**Search over strain along [110] under uniaxial stress for a set density of Ir (fcc)**

The question is which strain along [110] under uniaxial stress brings the density of Ir (fcc) to 22.443 g/cm³, within 0.010 g/cm³. Calculations with r2SCAN+rVV10 in VASP answer it. The set of possible settings is limited to -0.8, 0, +0.8 and +1.6 %.

First setting: -0.8 %. Result: 22.539 g/cm³. So far the result is too high. Since stretching a crystal usually lowers its density, the next setting is +0.8 %. It gave 22.348 g/cm³.

The linear estimate from the last two runs is about 0.00 %. The closest setting on offer is 0 %. The result is 22.442 g/cm³. This meets the target of 22.443 g/cm³ within the tolerance. The search stops after three runs.